### Finding the strain along [1-100] under uniaxial stress that gives TaSe2 (R-3m) a chosen density

Here the strain along [1-100] under uniaxial stress serves as the setting to be tuned. The goal is a density of 8.39 g/cm³ for TaSe2 (R-3m), within 0.01 g/cm³, as calculated with rev-vdW-DF2 in VASP 6.6.1. The search is restricted to 0, +0.8, +1.6 and +2.4 %, since runs are possible at these settings alone.

Starting at 0 %, the calculation returns 8.43 g/cm³. The last result was too high. The correction follows from the fact that stretching a crystal usually lowers its density. The next run was made at +1.6 %. This gave 8.34 g/cm³. Drawing a straight line through the last two points places the target near +0.71 %. At +0.8 %, the nearest setting, the result is 8.39 g/cm³. This value is within the tolerance. The search ends after three runs.